Among 12 crystals of space group C2, one with a minimum direct gap of 1.7 eV, within 0.2 eV, was sought. Candidates were calculated one after another with mBJ in VASP. The calculations used structures relaxed beforehand with PBE. The candidates and their known mean atomic masses are listed below.

| candidate | mean atomic mass (u) |
|---|---|
| Si2SnSe6 | 72 |
| Ti2GeO6 | 29 |
| Si3GeO8 | 24 |
| Zr2GeO6 | 39 |
| Si3SnO8 | 28 |
| Si2GeO6 | 25 |
| Si4GeSnO12 | 28 |
| B3BiO6 | 34 |
| Al2Ag2TeSe3 | 79 |
| Al2Cu2TeSe3 | 68 |
| Hf2GeO6 | 58 |
| Si2SnS6 | 41 |

Among crystals of space group C2, a higher mean atomic mass had mostly gone with a smaller minimum direct gap in earlier results. The search used this as a guide, within crystals of space group C2 only.

First, Si3GeO8 was calculated. Its minimum direct gap came out as 7.2 eV. The result lay above the target. The next candidate, Si2SnSe6, had a higher mean atomic mass (72 u) and gave 1.4 eV. The last two results, joined by a straight line, pointed to a mean atomic mass of about 70 u. Among the remaining crystals, Al2Cu2TeSe3 was closest at 68 u, giving 1.6 eV. This was the crystal sought, and the search for 1.7 eV ended after three runs.